Among 12 sheets that contain tin, a crystal with a band gap of 0.73 eV ± 0.08 eV is sought. Candidates are calculated one by one with PBE+D3(BJ) in CP2K 2026.2. The candidates and their mean nearest-neighbour distance, taken from earlier calculations:

```
candidate,form,mean nearest-neighbour distance (Å)
SnC,single layer,2.0766
SnAsSe,single layer,2.5384
SnSe2,single layer,2.7443
Sn2Te2SeS,single layer,2.7535
Ge3SnC4,single layer,1.8975
GeSnS4,single layer,2.4682
Sn2SeS3,2 layers,2.6304
GeSnSe2S2,single layer,2.5350
SnSeS,2 layers,2.6587
SnO2,single layer,2.1427
CuSnO2,single layer,2.0367
Sn4Te4SeS3,single layer,2.7380
```

Earlier results for sheets that contain tin show that those with a larger mean nearest-neighbour distance mostly have a smaller band gap. This guides the choice of candidates.

The search begins with SnAsSe, for which the calculated band gap is 1.76 eV. Too high. Moving to a larger mean nearest-neighbour distance, Sn2Te2SeS (2.7535 Å) is calculated next and gives 0.00 eV. From the last two results, a linear estimate places the target at a mean nearest-neighbour distance of about 2.6643 Å. The candidate nearest to this is SnSeS, with a mean nearest-neighbour distance of 2.6587 Å. It gives 0.78 eV. This crystal satisfies the tolerance for the target value 0.73 eV, which ends the search after three runs.